Search among crystals of space group P-4m2 for a target longitudinal speed of sound

Using SIESTA and WC, the longitudinal speed of sound is calculated for candidates from a set of 15 crystals of space group P-4m2, one at a time, until a value within 0.10 km/s of 5.16 km/s is found.

Values of volume per atom for all candidates are available from earlier calculations and are given in the table.

```
candidate   volume per atom (Å³)
MgZnO2                      12.0
CuInS2                      21.1
In2BiAs                     33.4
Ga3CuP2Te2                  23.8
TlCuTe2                     31.6
TlCuS2                      22.3
AlInP2                      23.1
GaAlP2                      20.6
Ga3CuP2Se2                  21.3
GaInN2                      13.6
MgZnCd2O4                   14.0
GaInP2                      23.1
MgHgS2                      24.4
In4Sb3P                     32.5
MgCdO2                      14.1
```

For crystals of space group P-4m2, earlier results indicate that volume per atom and longitudinal speed of sound mostly move in opposite directions: a larger volume per atom goes with a lower longitudinal speed of sound. This relation is used to select candidates.

Candidate 1: In2BiAs. Calculated longitudinal speed of sound: 3.28 km/s. Since the value falls short of the target, the search moves to a smaller volume per atom. TlCuS2, at 22.3 Å³, gives 3.83 km/s. Below target. Selecting a smaller volume per atom: MgCdO2, volume per atom 14.1 Å³, result 5.37 km/s. The value is too high. GaAlP2, with its larger volume per atom of 20.6 Å³, is calculated next and yields 6.80 km/s. GaAlP2 moves the result in the wrong direction. The rule based on volume per atom does not hold in this case, and the search is continued. To lower the result, Ga3CuP2Se2 is chosen, whose volume per atom is larger (21.3 Å³). Its value is 5.11 km/s. This is the crystal that was looked for. No further candidates are examined.